A search among crystals of space group Pmn2_1 for a given effective electron mass

Among 8 crystals of space group Pmn2_1, a crystal with an effective electron mass of 0.796 mₑ, within 0.020 mₑ, is sought. Each candidate is calculated in turn with PBEsol using the unnamed code.

The band gap of each candidate is known from earlier calculations and is listed below.

```
candidate  band gap (eV)
Li3TaO4            5.241
Li2CdSnS4          1.923
Li2CdGeS4          2.283
ScTaO4             4.091
YTaO4              4.420
HfWO5              0.988
Li2ZnSiS4          2.833
ScInO3             2.302
```

Among crystals of space group Pmn2_1, those with a larger band gap have mostly had a larger effective electron mass in earlier results, and the search uses this as a guide.

Candidate 1 is Li2CdSnS4, and the result is 0.256 mₑ.

Since the value falls short of the target, a crystal with a larger band gap is chosen next. This is YTaO4, at 4.420 eV, which gives 0.978 mₑ.

The linear estimate from the last two results is a band gap of about 3.791 eV. ScTaO4, with 4.091 eV, is the nearest remaining candidate. Its result is 0.875 mₑ.

The result is too high. The next candidate, Li2ZnSiS4, has a smaller band gap (2.833 eV) and gives 0.295 mₑ.

Outcome of the screening: no match. Expected range of band gap, from the results and the search rule: 2.833 eV to 4.091 eV. Untried candidates in that range: none. Closest computed value: 0.875 mₑ, for ScTaO4.